Setting the transverse strain of ZrTi3O8 (P2) with the strain along [001] under uniaxial stress: a worked example

Our task concerns ZrTi3O8 (P2). We look for the strain along [001] under uniaxial stress at which its transverse strain is 0.37 %, within 0.05 %. The calculations use PBEsol and run in the unnamed code. Keep in mind that only a few settings are available. They are -1.6, -0.8, +0.8 and +1.6 %.

At -1.6 %, the first calculation yields 0.51 %. The current value is too high. Here the physics helps, since a crystal that is stretched in one direction usually shrinks across it. The next setting is therefore +0.8 %. It gives -0.25 %. The last two runs define a straight line. That line hits the target near -1.16 %. We run at -0.8 %, the nearest setting, and obtain 0.26 %. We are left with two neighbouring settings, -1.6 % and -0.8 %. Their results enclose the target, 0.37 %. Still, neither is close enough. The best we have is -0.8 %, which gives 0.26 %. A linear estimate puts the target at about -1.15 %.